The aim is to find, among 10 crystals of space group C2/c, a crystal with a band gap of 0.43 eV within 0.04 eV. Candidates are calculated one after another with PBE in VASP 6.6.1.

Below, the formation energy of each candidate is given as found in earlier calculations.

| candidate | formation energy (eV/atom) |
|---|---|
| Cs3GaP2 | -0.398 |
| Si2SnO6 | -2.357 |
| SnO2 | -1.383 |
| Ba2MnO3 | -2.168 |
| Rb3GaP2 | -0.374 |
| K3GaP2 | -0.389 |
| GeSnO3 | -1.446 |
| Ag3PO4 | -1.097 |
| Al2Ni | -0.365 |
| Si2Ge | 0.024 |

For crystals of space group C2/c, earlier results suggest that the formation energy and the band gap tend to move in opposite directions. Candidates with a higher formation energy are therefore expected to have a smaller band gap. The first candidate is GeSnO3, and its band gap comes out as 1.39 eV. Too high. A higher formation energy should help, so Cs3GaP2 (-0.398 eV/atom) comes next and yields 1.13 eV. This is too high, so a crystal with a higher formation energy is tried next: Si2Ge, whose formation energy is 0.024 eV/atom. It gives 0.41 eV. With this result, the search has found its crystal after three runs.